Calculations with PBEsol in VASP determine at which biaxial strain in the (100) plane the minimum direct gap of Ca2SiO4 (Pnma) reaches 4.239 eV, to within 0.008 eV. Calculations are available only at -2, -1, 0, +1 and +2 %.

The first run, at 0 %, gives 4.361 eV.

This is too high, and a single run does not show which way to go. A second run at +1 % gives 4.306 eV.

A straight line through the last two runs reaches the target at about +2.2 %. The nearest available setting, +2 %, gives 4.244 eV.

This matches the target within the tolerance. The search ends here, after three runs.